The question is which of 8 tin-doped crystals that contain phosphorus has a change in volume per atom of 2.23 %, within 0.05 %. It is answered by calculating the change in volume per atom of the candidates one by one, with SevenNet-l3i5+D3(BJ) in SevenNet.

From earlier calculations, the distance to the site's neighbours is already available for every candidate. These values are shown below.

\begin{tabular}{lrrr}
\hline
candidate & crystal structure & defect & mean distance to neighbours (Å) \\
\hline
Pd3P2S8 & P-3m1 & Sn-doped, cell of 26 atoms & 2.4042 \\
CaP & P-62m & Sn-doped, cell of 36 atoms & 2.4492 \\
Mg2PN3 & Cmc2\_1 & Sn-doped, cell of 72 atoms & 2.0044 \\
Ga2AsP & R3m & Sn-doped, cell of 28 atoms & 2.5804 \\
Al3Ga2InP6 & Cm & Sn-doped, cell of 36 atoms & 2.5083 \\
Al4AsP3 & Amm2 & Sn-doped, cell of 48 atoms & 2.6110 \\
AlIn2SbP2 & P3m1 & Sn-doped, cell of 36 atoms & 2.5575 \\
Al5As4P & I-4m2 & Sn-doped, cell of 50 atoms & 2.6258 \\
\hline
\end{tabular}

In earlier results for tin-doped crystals that contain phosphorus, crystals with a larger distance to the site's neighbours mostly showed a smaller change in volume per atom. Candidates are therefore picked with this trend in mind.

The calculation is first made for Sn-doped Pd3P2S8, giving 2.83 %. This result is too high, so a crystal with a larger distance to the site's neighbours is chosen next: Sn-doped AlIn2SbP2, whose distance to the site's neighbours is 2.5575 Å. It gives 0.08 %. The next candidate is chosen with a straight line through the last two results, which meets the target at a distance to the site's neighbours of about 2.4376 Å. This is closest to Sn-doped CaP (2.4492 Å), which gives 2.24 %. The target, 2.23 %, is met within the tolerance, so the search ends with this crystal after three runs.